For InAg3Au (R3m) we ask which biaxial strain in the (0001) plane gives a mean nearest-neighbour distance of 2.8716 Å within 0.0008 Å. The answer comes from a series of PBEsol calculations carried out in VASP. Our choice is restricted to -1.5, -0.75, 0, +0.75 and +1.5 %, because these are the only settings at which a run can be done.

We begin with +0.75 %, which gives 2.8623 Å. The result falls short of the target. To see which way to go, we make a second run at +1.5 %, giving 2.8565 Å.

The linear estimate from the two latest results is about -0.45 %. The closest setting to that is -0.75 %, which gives 2.8713 Å. This matches the target of 2.8716 Å within the tolerance, so the search stops after three runs.